### Searching among crystals of four elements for a target band gap

Goal: find which of 13 crystals of four elements has a band gap of 2.138 eV, within 0.080 eV. We calculate the band gap one candidate at a time with r2SCAN in VASP. All geometries had been relaxed with PBEsol before this step.

Here is the mean atomic mass for every candidate, known before the search:

```
candidate    structure  mean atomic mass (u)
ZnCdSeS         Pmc2_1                  72.2
ZrHf2TiO8         P2/m                  52.0
Ba3NbRhO7         I4mm                  60.0
Ga2InBN4            Pm                  40.1
MnNi5PdPt         Pmmm                  81.2
ZrHfSn2O6        Fm-3m                  60.3
Ni3Pd2RuSi3       Amm2                  63.8
GaInSbN            R3m                  80.1
ZrCu2PbSe4          Pm                  92.7
Ta3Nb2Si2C3       Imm2                  82.1
Zn3Si2GeN6        C2/m                  34.1
LiCoSeO            R3m                  40.2
Na2LaBiSb       P4/nmm                 103.1
```

Earlier results for crystals of four elements show that those with a higher mean atomic mass mostly have a smaller band gap, which helps pick the next candidate. We started with ZrCu2PbSe4. Its band gap comes out at 0.310 eV. Too low, so we chose Ba3NbRhO7, with a lower mean atomic mass of 60.0 u. It gives 0.000 eV. That went the wrong way for Ba3NbRhO7. Mean atomic mass clearly isn't the whole story, but the search goes on. Since the value was below the target, the search moved to a lower mean atomic mass with Zn3Si2GeN6, at 34.1 u, which gave 2.117 eV. So this crystal is the one the search was after. Done after three runs.